Finding the pressure that gives Nb5CN4 (R-3m) the right mean nearest-neighbour distance

To settle which pressure yields a mean nearest-neighbour distance of 2.190 Å for Nb5CN4 (R-3m), within 0.001 Å, a series of r2SCAN calculations was run in VASP. Because runs can only be performed at 0, 3, 6 and 9 GPa, the question comes down to choosing among these settings.

Starting at 0 GPa, the calculation returns 2.196 Å. It is known that pressure usually brings the atoms closer together. Since the value found so far is too high, the search shifts accordingly to 3 GPa, where the result is 2.190 Å. That is within the tolerance, so the search ends there, after two runs.